The minimum direct gap of Y2AlGa2InN6 (P1) as a function of biaxial strain in the (001) plane

We searched for the biaxial strain in the (001) plane that brought the minimum direct gap of Y2AlGa2InN6 (P1) to 2.47 eV, to within 0.01 eV, using r2SCAN calculations in the unnamed plane-wave code. The atomic positions and cells came from an earlier relaxation with PBE. Only a fixed set of settings was available for the simulations: -0.8, 0, +0.8 and +1.6 %.

A first calculation at 0 % yielded 2.60 eV. The value was above the target, but one run gave no direction, so the next was made at -0.8 %, giving 2.66 eV.

The last two runs, joined by a straight line, pointed to roughly +1.73 %. At +1.6 %, the closest setting on offer, the result was 2.47 eV. That settled it. The result lay within the tolerance, and three runs had been enough.